**Locating a desired ionisation energy among films that contain cadmium**

Among 12 films that contain cadmium, we searched for one with an ionisation energy of 5.991 eV, within 0.040 eV, calculating the ionisation energy with PBE in VASP for one candidate at a time.

Prior calculations supplied the band gap for the candidates, which is tabulated as follows.

```json
[
  {"candidate": "Zn6Cd2TeS7(11-20)", "crystal structure": "–", "film": "8 Å, Te at the surface", "band gap (eV)": 2.2},
  {"candidate": "CdSO4(100)", "crystal structure": "Pmn2_1", "film": "13.1 Å", "band gap (eV)": 2.8},
  {"candidate": "Cd5Te2S3(100)", "crystal structure": "I-4m2", "film": "4.4 Å", "band gap (eV)": 1.4},
  {"candidate": "CdPbTe2(100)", "crystal structure": "Pmn2_1", "film": "9.1 Å", "band gap (eV)": 0.8},
  {"candidate": "Cd3Se2S(110)", "crystal structure": "Cmc2_1", "film": "12.7 Å", "band gap (eV)": 1.3},
  {"candidate": "SrZnCdP2(0001)", "crystal structure": "–", "film": "15 Å, Zn at the surface", "band gap (eV)": 0.5},
  {"candidate": "CdSnTe3(11-20)", "crystal structure": "R3m", "film": "8.8 Å", "band gap (eV)": 0.8},
  {"candidate": "Cd4Te3Se(11-20)", "crystal structure": "R3m", "film": "6.9 Å", "band gap (eV)": 1.4},
  {"candidate": "CdHgAsI(11-20)", "crystal structure": "R3m", "film": "9.2 Å", "band gap (eV)": 1.2},
  {"candidate": "Cd5TeSe4(100)", "crystal structure": "I-4m2", "film": "8.9 Å", "band gap (eV)": 1.2},
  {"candidate": "Cd2SiO4(010)", "crystal structure": "Pbam", "film": "9.7 Å", "band gap (eV)": 0.6},
  {"candidate": "Cs2CdCl4(100)", "crystal structure": "I4/mmm", "film": "10.8 Å", "band gap (eV)": 3.2}
]
```

Among films that contain cadmium, a larger band gap had mostly gone with a higher ionisation energy in earlier results, and this was used to select the next candidate. The search started with CdPbTe2(100) and obtained 5.088 eV. The result fell short of the target, so a candidate with a larger band gap was calculated next. For Cd5Te2S3(100), with 1.4 eV, the result was 5.247 eV. Since the value fell short of the target, the next candidate was chosen with a larger band gap. The calculation for Zn6Cd2TeS7(11-20) (2.2 eV) yielded 5.961 eV. The target was met by Zn6Cd2TeS7(11-20), at 5.961 eV, after three runs.